Setting the volume per atom of ScInCdO4 (R3m) by adjusting the strain along [0001] under uniaxial stress

I ask at which strain along [0001] under uniaxial stress the volume per atom of ScInCdO4 (R3m) reaches 14.06 Å³, within 0.02 Å³, and answer this with PBE calculations in the unnamed code. I could only run calculations at -1.5, 0, +1.5 and +3 %, so the answer is restricted to these settings.

A first calculation at 0 % results in 14.15 Å³. At this point my result was too high. It is known that stretching a crystal usually gives it more volume, so the next setting I chose was -1.5 %, and it yielded 14.05 Å³. The result agrees with 14.06 Å³ within the tolerance, which concluded the search. In total I made two runs. I estimate by interpolation between the runs that 14.06 Å³ exactly is reached at about -1.35 %.